Searching films with (100) faces that contain germanium for a target work function

The search covers 14 films with (100) faces that contain germanium. The goal is a work function within 0.1 eV of 4.9 eV, computed with r2SCAN in VASP for one candidate after another.

From earlier calculations, the candidates have the following mean nearest-neighbour distances:

```
candidate        crystal structure    film  mean nearest-neighbour distance (Å)
SrPd2Ge2(100)               I4/mmm   8.7 Å                                2.622
W2MoSi4Ge2(100)               Fmm2   4.6 Å                                2.538
Ru2SiGe(100)                  P2_1   9.5 Å                                2.434
NiPdGe2(100)                Pmn2_1   5.3 Å                                2.357
TiTaSi2Ge2(100)                 C2   6.4 Å                                2.565
Si2GeSnC2(100)               I-4m2   5.2 Å                                2.014
ZrTiSi3Ge(100)                  C2   6.5 Å                                2.534
LaScGe(100)                 I4/mmm   8.6 Å                                2.931
NiPdSiGe(100)               Pmn2_1  10.0 Å                                2.336
TiNbSi3Ge(100)                  C2   6.3 Å                                2.559
HfNiGe2(100)                Pmn2_1   7.8 Å                                2.457
NbWGe4(100)                   C2/m  12.5 Å                                2.678
TiCoSiGe(100)               Pmn2_1   3.8 Å                                2.343
Ti2Ag2SiGe(100)             Pmn2_1   7.6 Å                                2.546
```

Earlier calculations on films with (100) faces that contain germanium show mean nearest-neighbour distances and work functions mostly moving in opposite directions: a larger mean nearest-neighbour distance tends to come with a smaller work function. The search relies on this.

We begin with HfNiGe2(100). Its work function comes out as 4.3 eV.

The last result is below the target, so TiCoSiGe(100) follows, whose mean nearest-neighbour distance of 2.343 Å is smaller. It yields 4.7 eV.

A straight line through the last two results puts the target at a mean nearest-neighbour distance of about 2.286 Å. Of the remaining candidates, NiPdSiGe(100) comes nearest (2.336 Å) and gives 4.7 eV.

This is too low, so the next candidate has a smaller mean nearest-neighbour distance: Si2GeSnC2(100), at 2.014 Å. It gives 5.1 eV.

No untried candidate has a mean nearest-neighbour distance between 2.014 Å and 2.336 Å, which is where the results and the search rule place the wanted crystal. The search therefore stops here. Of all results, the one for Si2GeSnC2(100) came closest, with 5.1 eV.